A search over the pressure for a given density of states near the Fermi level of La (P6_3/mmc)

Task: find the pressure that gave La (P6_3/mmc) a density of states near the Fermi level of 1.47 states/eV per atom, to within 0.01 states/eV per atom. The calculations were done with PBEsol in Quantum ESPRESSO 7.5. Runs could be carried out only at 0, 0.5, 1, 1.5 and 2 GPa, so the search was restricted to these settings.

A first run was made at 1.5 GPa. It gave 1.43 states/eV per atom. As the first value was too low and its trend unknown, a second run was made at 2 GPa, which gave 1.40 states/eV per atom.

From the last two runs, a linear estimate put the target at about 0.83 GPa. The nearest setting we could use was 1 GPa. It gave 1.45 states/eV per atom. Drawing a straight line through the last two results, we estimated the target at about 0.60 GPa. We ran at 0.5 GPa, the nearest available setting, and obtained 1.47 states/eV per atom. This was within the tolerance of the target, and the search ended after four runs.